Target: a density of states near the Fermi level of 1.30 states/eV per atom, within 0.04 states/eV per atom. Candidates: 12 crystals that contain silver. I calculate them one by one with RPBE, in GPAW.

Each candidate's volume per atom, taken from earlier calculations, is shown below.

```
candidate	structure	volume per atom (Å³)
TiAlAgRu	I-4m2	15.735
LiAg2	P-3m1	17.757
InAg2Au	P3m1	20.189
Ag2AuSb	P3m1	21.148
Cu2AgSn	P-6m2	19.177
Al6CoAg	P-6m2	16.463
AgW	CsCl type	16.904
Co2AgSn	F-43m	15.704
AgHgO	half-Heusler	18.072
AgRe	CsCl type	16.090
Ni2AgSn	F-43m	15.504
AgAu2Sn	F-43m	20.480
```

For crystals that contain silver, I know from earlier results that the density of states near the Fermi level is mostly lower when the volume per atom is larger. I pick candidates accordingly. I begin with Ag2AuSb and get a density of states near the Fermi level of 0.37 states/eV per atom. That is below the target. Next is Al6CoAg, with a smaller volume per atom of 16.463 Å³. Result: 0.50 states/eV per atom. Below target. The next choice is Co2AgSn, with a smaller volume per atom of 15.704 Å³, giving 1.32 states/eV per atom. That is the crystal sought. I needed three runs to find it.